The question is which of 11 crystals that contain hafnium has a formation energy of -2.50 eV/atom, within 0.09 eV/atom. The formation energy is calculated with PBE in CP2K, one candidate at a time. Previous calculations have already provided the mean nearest-neighbour distance of all candidates, as shown here:

| candidate | structure | mean nearest-neighbour distance (Å) |
|---|---|---|
| HfCoSi | half-Heusler | 2.5023 |
| HfNbSi2 | Pmmm | 2.6601 |
| Zr2HfTiO8 | C222 | 2.0248 |
| Hf4ZnPt | C2/m | 2.8873 |
| HfTiWMoSi4 | Pmm2 | 2.6214 |
| HfTi2GeO8 | Pm | 1.8525 |
| Hf2SN2 | P-3m1 | 2.2519 |
| Hf5SiN8 | I-4 | 1.9254 |
| HfTaCN | R3m | 2.2257 |
| Hf5CN4 | R-3m | 2.2633 |
| HfSnPb2O6 | Amm2 | 2.1503 |

A rule of thumb from earlier work on crystals that contain hafnium: where the mean nearest-neighbour distance is larger, the formation energy is mostly higher. This guides the choice here.

Starting with HfTaCN, the result is -1.26 eV/atom.

That is too high, so the next candidate should have a smaller mean nearest-neighbour distance: HfTi2GeO8, with 1.8525 Å. It gives -2.74 eV/atom.

A straight line through the last two results puts the target at a mean nearest-neighbour distance of about 1.9130 Å. Of the remaining candidates, Hf5SiN8 comes nearest (1.9254 Å), and it gives -1.45 eV/atom.

So the search ends without a hit. Going by the results so far and the rule that guided the search, the crystal we want should have a mean nearest-neighbour distance between 1.8525 Å and 1.9254 Å, but none of the candidates left untried falls in that window. The closest we got was HfTi2GeO8's, at -2.74 eV/atom, after three runs.